### On locating a prescribed electron affinity among films with (11-20) faces

The following question is considered: which of 11 films with (11-20) faces has an electron affinity of 8.6 eV, within 0.1 eV? The electron affinity is obtained with HSE06 in the unnamed code, one candidate after another. Prior to these calculations, the structures had been relaxed with r2SCAN. For each candidate, the band gap has already been calculated. The values are given below.

| candidate | crystal structure | film | band gap (eV) |
|---|---|---|---|
| MnNiF6(11-20) | R-3 | 9.9 Å | 0.457 |
| GaInAs2(11-20) | R3m | 10.4 Å | 1.407 |
| Hg3TeS2(11-20) | P3m1 | 6.6 Å | 1.549 |
| CaRu2O6(11-20) | P-31m | 10.4 Å | 0.523 |
| GaAlN2(11-20) | R3m | 6.3 Å | 3.225 |
| MgZn2N2(11-20) | P-3m1 | 5.0 Å | 0.738 |
| LaYO3(11-20) | P-3m1 | 7.5 Å | 3.864 |
| Zn3Hg2SeS4(11-20) | R3m | 4.0 Å | 2.873 |
| BaHfAs2(11-20) | R-3m | 4.0 Å | 1.625 |
| CuGeAsSe(11-20) | R3m | 7.9 Å | 0.908 |
| ScInCu2O4(11-20) | P-3m1 | 6.5 Å | 1.828 |

The choice is guided by a trend seen in earlier results for films with (11-20) faces: among them, a larger band gap mostly goes with a smaller electron affinity.

For the first candidate, CaRu2O6(11-20), the calculation gives 5.0 eV. A crystal with a smaller band gap is needed because the last value is too low. The choice falls on MnNiF6(11-20) (band gap 0.457 eV), which gives 8.6 eV. This crystal is therefore the one that was sought, and the search ends.